Among 10 crystals that contain selenium, one is sought whose transverse speed of sound lies within 0.06 km/s of 1.99 km/s. Each candidate is calculated in turn with PET-OMAD-S in UPET. The candidates with their known mean atomic mass are as follows.

```
candidate,structure,mean atomic mass (u)
Cd8Te6SeS,F-43m,110.99
TiSn3Se4S4,Cm,70.68
Ge4TeSe3,R3m,81.88
LiZnPTeSe3,P1,66.83
Ca2SeS,P4/mmm,47.80
LiYSe2,R-3m,63.45
Ge6Te2Se3S,Pm,80.00
CdSe,rock salt,95.69
Mg8Te3Se4S,R-3m,57.82
Rb6Te2Se,Immm,94.11
```

Among crystals that contain selenium, earlier calculations indicate that a higher mean atomic mass usually goes with a lower transverse speed of sound, and the search is guided accordingly.

The calculation of Mg8Te3Se4S, as first candidate, yields 2.91 km/s. Since the value lies above the target, Ge4TeSe3 is chosen for its higher mean atomic mass of 81.88 u. Its result is 2.01 km/s. This crystal meets the target of 1.99 km/s, which concludes the search after two runs.